Biaxial strain in the (100) plane required for a target volume per atom in ZrSi2GeO8 (P2/m)

A target volume per atom of 9.47 Å³, with a tolerance of 0.02 Å³, is set for ZrSi2GeO8 (P2/m). The required biaxial strain in the (100) plane is located by calculations with PET-OMat-S in UPET. The available settings are limited to -2, -1, 0, +1 and +2 %.

The search is started at -1 %, where 9.58 Å³ is obtained.

The value obtained so far is too high. Since stretching a crystal usually gives it more volume, -2 % was run next, and 9.48 Å³ was obtained.

This lies within the tolerance of the target, and the search is stopped here.